The task is to find the strain along [11-20] under uniaxial stress that gives AlN (wurtzite) a volume per atom of 10.161 Å³ within 0.007 Å³. Each run is an LDA calculation in SIESTA 5.4.2. Calculations can only be done at -1, 0, +1 and +2 %.

The first run is at +1 % and gives 10.259 Å³.
So far the value is too high. The next setting follows from the fact that stretching a crystal usually gives it more volume, which points to 0 %. Its result is 10.210 Å³.
A straight line through the last two runs reaches the target at about -1.0 %. The nearest available setting is -1 %, which gives 10.159 Å³.
That meets the target within the tolerance, and the search ends there.